At which pressure does the minimum direct gap of BaF2 (fluorite) reach 7.829 eV, within 0.020 eV? This is answered here by calculations with r2SCAN in GPAW 26.7.0. For reference, the available settings are 0, 2, 4, 6 and 8 GPa, and no others.

The first run, at 0 GPa, gives 7.453 eV.

Since the first run already used the outermost setting and fell short, only one side of the range is left to try. With 2 GPa, the value comes out at 7.597 eV.

A straight line through the last two runs reaches the target at about 5.2 GPa. The nearest available setting is 6 GPa, which gives 7.840 eV.

With this, the target of 7.829 eV is reached within the tolerance, and no further runs are needed.